## Screening crystals of two elements for a target density

We want to find, among 9 crystals of two elements, one whose density is 12.39 g/cm³ to within 0.20 g/cm³. Each candidate is calculated in turn with PBEsol in VASP.

We already have the mean atomic mass for all candidates, and it is listed here.

```
candidate     structure  mean atomic mass (u)
PtSe            WC type                 137.0
SnO2           P4_2/mnm                  50.2
BeH2                P-1                   3.7
SiO2           P4_2/mnm                  20.0
Al3Cu2               Cm                  41.6
Sr2Ir      antifluorite                 122.5
CaHg          rock salt                 120.3
CaMg             P4/mmm                  32.2
ZrB         zinc blende                  51.0
```

Among crystals of two elements, a higher mean atomic mass has mostly gone together with a higher density in earlier results. We use this to choose the next candidate.

The search begins with Sr2Ir, at 6.71 g/cm³. Below target. The next choice is PtSe, with a higher mean atomic mass of 137.0 u. Its result is 12.33 g/cm³. With this result the search is complete, as this crystal is the one we set out to find.